Matching a wanted band gap among crystals of space group P2_1

To find a band gap of 5.674 eV, within 0.200 eV, among 10 crystals of space group P2_1, we calculate the band gap of single candidates in turn, with HSE06@PBE in GPAW 26.7.0. Before these calculations, the structures were relaxed with a different method, PBE.

For every candidate the mean atomic mass is known beforehand, and we list it below.

| candidate | mean atomic mass (u) |
|---|---|
| YAlGaN3 | 38 |
| CsAsH2O4 | 34 |
| Ca2YInTe5 | 102 |
| ZnTl2Br4 | 113 |
| NaBiP2Se6 | 77 |
| AlPO4 | 20 |
| KBiP2Se6 | 78 |
| RbBiP2Se6 | 83 |
| CsBiP2Se6 | 88 |
| BiSb2I2Br | 131 |

For crystals of space group P2_1, earlier results suggest that mean atomic mass and band gap mostly move in opposite directions. A candidate with a higher mean atomic mass is therefore likely to have a smaller band gap, and we choose accordingly.

The search opens with KBiP2Se6. Its band gap is 2.607 eV. The result is below the target. We therefore try AlPO4, with a lower mean atomic mass of 20 u, and obtain 7.252 eV. By a straight-line estimate, we want a mean atomic mass of about 40 u. The remaining candidate closest to this is YAlGaN3, at 38 u, and it gives 3.786 eV. A linear estimate from the last two results points to a mean atomic mass of about 28 u. Of those left, CsAsH2O4 is nearest at 34 u. It gives 5.677 eV. That is close enough to the target of 5.674 eV, so this crystal is our answer.